# Adjusting the pressure to reach a set lattice thermal conductivity at 300 K in YNiSb (half-Heusler)

To establish the pressure that gives YNiSb (half-Heusler) a lattice thermal conductivity at 300 K of 10.7 W/(m K) (tolerance 0.1 W/(m K)), a series of PBEsol calculations was performed with VASP. Runs are available at 0, 1, 2 and 3 GPa and at no other settings.

We began at 0 GPa, which yielded 9.6 W/(m K).
The result at the limiting setting was too low, which left a single direction open for the search. The value obtained with 1 GPa was 10.1 W/(m K).
A linear estimate based on the last two runs places the target near 2.2 GPa. We therefore calculated at 2 GPa, the closest available setting, and obtained 10.7 W/(m K).
The result is within the tolerance, and no further runs were needed. In total the search took three runs.